# Band gap across crystals that contain selenium: locating a target value

The search covers 14 crystals that contain selenium, looking for a band gap of 0.47 eV with a tolerance of 0.09 eV. Each candidate is calculated separately with PBEsol+D3(BJ) in GPAW 26.7.0. Geometries come from a separate, earlier relaxation with r2SCAN.

The mean atomic mass of each candidate is already known and listed below.

| candidate | structure | mean atomic mass (u) |
|---|---|---|
| Cu2ZnSnSe4 | I-4 | 78.38 |
| Zn6SeS5 | P3m1 | 52.63 |
| Zn2Cd2TeSe2S | Pmm2 | 84.15 |
| MgZnSeS | Cc | 50.18 |
| CdHgSeS | P3m1 | 106.01 |
| Ga2CdSe4 | I-4 | 81.11 |
| ZnCd5SeS5 | P31m | 72.23 |
| CdSe | zinc blende | 95.69 |
| BeCd4Se5 | I-4 | 85.35 |
| Cd2TeSe | P4/nmm | 107.85 |
| BeSe | zinc blende | 43.99 |
| Ag6SbPSe6 | R3 | 90.98 |
| MgSnSeC | Amm2 | 58.50 |
| Cd2Hg2SeS3 | P3m1 | 100.14 |

Within crystals that contain selenium, those with a higher mean atomic mass have mostly shown a smaller band gap in earlier results, and the selection follows this rule. First, Zn6SeS5 is calculated, giving a band gap of 1.49 eV. A value that is too high calls for a higher mean atomic mass, so ZnCd5SeS5, whose mean atomic mass is 72.23 u, is calculated next, giving 0.96 eV. Following a straight line through the two latest results, the target lies at a mean atomic mass near 90.35 u, so Ag6SbPSe6 (90.98 u), the nearest remaining candidate, is tried and gives 0.76 eV. The value is too high, which points to a higher mean atomic mass. The next candidate, CdSe at 95.69 u, gives 0.45 eV. The search therefore ends here, with this crystal as the one sought.